Suppose we need the band gap of InP (zinc blende) to be 1.44 eV, within 0.02 eV. Calculations with r2SCAN in GPAW tell us which pressure achieves this. Calculations are available only at the following settings: 0, 2, 4 and 6 GPa.

The search opens with a run at 0 GPa, which gives 1.02 eV. The opening run was placed at the edge of the range of settings. Its result fell short of the target, which leaves only the settings on one side to explore. Moving to 2 GPa gives 1.18 eV.

Drawing a straight line through the two most recent results, the target lies at roughly 5.3 GPa. At the nearest setting, 6 GPa, the result is 1.44 eV. This is close enough to 1.44 eV to end the search, which took three runs in total.